For PbIBr (R3m), I look for the biaxial strain in the (0001) plane at which the mean nearest-neighbour distance comes to 3.140 Å, within 0.001 Å, using rev-vdW-DF2 in VASP 6.6.1. I can run the calculations at -1.2, 0, +1.2 and +2.4 % and at no other settings.

I start at 0 % and get 3.125 Å. At this point the result is too low, and stretching a crystal usually moves its atoms apart. That points to +2.4 %, and the run there gives 3.140 Å. It falls within the tolerance, which ends the search after two runs.